## Setting biaxial strain in the (001) plane to reach a given density in Sr2TaAlO6 (P4/mmm)

Sr2TaAlO6 (P4/mmm): vary biaxial strain in the (001) plane until the density is 6.54 g/cm³ (tolerance 0.02 g/cm³). Calculated with PET-MAD-S 1.6 using UPET. Runs are available only at -2, -1, 0, +1 and +2 %.

Initial setting 0 %, result 6.64 g/cm³. Value so far is too high. Since stretching a crystal usually lowers its density, the next setting is +2 %, which gives 6.47 g/cm³. Estimate by straight line: +1.2 %. Next run at +1 %: 6.55 g/cm³. That meets the tolerance. No further runs needed.